Search over strain along [11-20] under uniaxial stress for the target volume per atom of SiSnC2 (P6_3mc)

Target: a volume per atom of 12.98 Å³ for SiSnC2 (P6_3mc), tolerance 0.01 Å³. Variable: strain along [11-20] under uniaxial stress. Calculations: PBEsol in VASP 6.6.1. Runs are available only at the following settings: -1.5, -0.75, 0, +0.75 and +1.5 %.

The first run, at 0 %, gives 13.04 Å³. Stretching a crystal usually gives it more volume. With the value too high, this points to -1.5 % as the next setting. Result: 12.92 Å³.

A straight line through the last two runs reaches the target at about -0.75 %. The nearest available setting is -0.75 %, which gives 12.98 Å³. This is within tolerance of the target, and the search ends.